## Which of the crystals that contain aluminium reaches a target minimum direct gap

Candidates from a set of 8 crystals that contain aluminium are calculated one at a time with PBE in Quantum ESPRESSO 7.5, until one shows a minimum direct gap of 2.03 eV within 0.07 eV. The table below lists the volume per atom of each candidate from earlier calculations.

```
candidate           volume per atom (Å³)
MgAl2SiO6 (P-6m2)                    9.9
Al2In5As3P4 (R3m)                   26.0
ScAlGaN3 (Imm2)                     10.0
Al2GaSbAs2 (I-4m2)                  25.7
NbAlO4 (Imm2)                       17.0
AlAuS2 (P6_3/mmc)                   19.9
AlIn2As2P (Imm2)                    26.3
Al2SbAs (P-4m2)                     26.7
```

We rely on earlier results for crystals that contain aluminium, in which a larger volume per atom mostly accompanies a smaller minimum direct gap, to select among the candidates. We start with AlAuS2, whose minimum direct gap comes out at 1.87 eV. This is too low, so we turn to a crystal with a smaller volume per atom: ScAlGaN3, with 10.0 Å³, gives 2.07 eV. This crystal therefore matches the target of 2.03 eV, and the search stops after two runs.